The task is to find, among 13 crystals of space group P3m1 that contain nitrogen, a crystal whose longitudinal speed of sound is 5.831 km/s to within 0.100 km/s. I run PET-OMAD-S calculations in UPET 0.3.1 for one candidate after another.

For every candidate I already know the mean atomic mass, as the following table shows.

| candidate | mean atomic mass (u) |
|---|---|
| MgGeN2 | 31.2 |
| NbW2CN2 | 83.4 |
| Zr2NbCN2 | 52.6 |
| ZrTiNbN3 | 45.7 |
| AlMoN2 | 37.7 |
| HfTaVN3 | 75.4 |
| Hf3VC2N2 | 79.8 |
| ScAl2N3 | 23.5 |
| Nb2VCN2 | 46.1 |
| Zr3Hf2TiN6 | 63.5 |
| ScGaN2 | 35.7 |
| Al5GaPN5 | 25.5 |
| Al5BPN5 | 20.6 |

Within crystals of space group P3m1 that contain nitrogen, the earlier data show that a higher mean atomic mass usually means a lower longitudinal speed of sound. This guides which crystal I look at next.

The first candidate is Zr3Hf2TiN6. Its longitudinal speed of sound comes out as 6.829 km/s.

Too high, so the next candidate should have a higher mean atomic mass. I pick Hf3VC2N2, with 79.8 u, which gives 5.673 km/s.

A straight line through the last two results puts the target at a mean atomic mass of about 77.6 u. Of the crystals left, HfTaVN3 comes nearest, with 75.4 u, and it gives 5.827 km/s.

This is the crystal I was looking for, so the search ends here.